**Which strain along [111] under uniaxial stress gives GeSn (zinc blende) the wanted volume per atom**

We searched for the strain along [111] under uniaxial stress that gave GeSn (zinc blende) a volume per atom of 30.004 Å³, within 0.020 Å³. The calculations used PBE in VASP 6.6.1. We could run the calculations at -1, -0.5, 0, +0.5 and +1 % and at no other settings.

We started at -1 %. The result was 29.823 Å³.

Stretching a crystal usually gives it more volume. The value so far was too low, so this fixed the side to search. We ran 0 % and obtained 29.998 Å³.

This lay within the tolerance of the target, so we stopped.